### Choosing the biaxial strain in the (100) plane for ZrTiPb2O6 (I4mm) to reach a set volume per atom

For ZrTiPb2O6 (I4mm), the aim is a volume per atom of 13.682 Å³ within 0.030 Å³. The biaxial strain in the (100) plane is varied, and each setting is calculated with PET-OMAD-S in UPET. The available settings for this search are -2, -1, 0, +1 and +2 %, so the answer has to be taken from these alone.

The initial setting is 0 %, and it gives 13.319 Å³. With the value too low, the choice of the next setting follows from the fact that stretching a crystal usually gives it more volume. Accordingly, +1 % is tried next, and it yields 13.492 Å³. A straight line through the last two runs reaches the target at about +2.1 %. The nearest available setting is +2 %, which gives 13.668 Å³. Since this matches the target of 13.682 Å³ within the tolerance, no further runs are needed.